Here 13 crystals that contain molybdenum are searched for a maximum zone-centre phonon frequency without LO shift of 714 cm⁻¹, within 7 cm⁻¹. rev-vdW-DF2 runs in VASP take them one after another. For each candidate, earlier calculations have already given the bulk modulus:

```
candidate	structure	bulk modulus (GPa)
MoTeSe	P-6m2	45.3
CrMoSe4	P-6m2	48.1
MoS2	P6_3/mmc	57.8
WMoSe2S2	P-6m2	54.3
WMo3Te6Se2	P-6m2	42.1
WMoTeS3	Pm	50.3
MoTeSe	P6_3mc	45.9
CrMoS4	P-6m2	55.7
WMoTe2S2	P-6m2	50.6
WMo3S8	P-6m2	58.3
WMoSe4	P-6m2	50.0
WMoS4	P-6m2	58.8
WMoO4	P-6m2	105.1
```

Among crystals that contain molybdenum, those with a higher bulk modulus mostly have a higher maximum zone-centre phonon frequency without LO shift, according to earlier results. The choice follows that. A first run on WMoSe4 returns a maximum zone-centre phonon frequency without LO shift of 343 cm⁻¹. The last result is below the target, so the search moves to a higher bulk modulus. WMoS4, with 58.8 GPa, gives 460 cm⁻¹. Too low. A crystal with a higher bulk modulus comes next: WMoO4, at 105.1 GPa. It gives 716 cm⁻¹. This is the crystal that was looked for.